This search finds the biaxial strain in the (11-20) plane for which HgSe (P3_221) reaches a volume per atom of 25.14 Å³, with a tolerance of 0.10 Å³. Runs use HSE06+D3(BJ) in the unnamed code. Only the following settings are available for runs: -1.5, 0, +1.5 and +3 %.

A first calculation at 0 % yields 24.90 Å³. The value is too low. Since stretching a crystal usually gives it more volume, the next run uses +1.5 %, which gives 25.42 Å³. Look at 0 % and +1.5 %. No other setting lies between them. The target of 25.14 Å³ falls between their results. But both results miss the tolerance. So the search ends with 0 % as the closest, at 24.90 Å³. Drawing a straight line between the two results gives about +0.7 %.